**In search of the right biaxial strain in the (10-10) plane: the maximum zone-centre phonon frequency without LO shift of GaAs (wurtzite)**

Calculations with Tersoff, performed in LAMMPS 22 Jul 2025, are used to locate the biaxial strain in the (10-10) plane at which GaAs (wurtzite) has a maximum zone-centre phonon frequency without LO shift of 343.5 cm⁻¹, within 1.0 cm⁻¹. Within this study, a crystal can be computed at -2, -1, 0, +1 and +2 % only.

A first calculation at 0 % yields 349.4 cm⁻¹. Because the value is above the target and its trend is not yet known, the next run is placed at +1 %. It gives 343.7 cm⁻¹. That is close enough to the target of 343.5 cm⁻¹, so the search stops after two runs.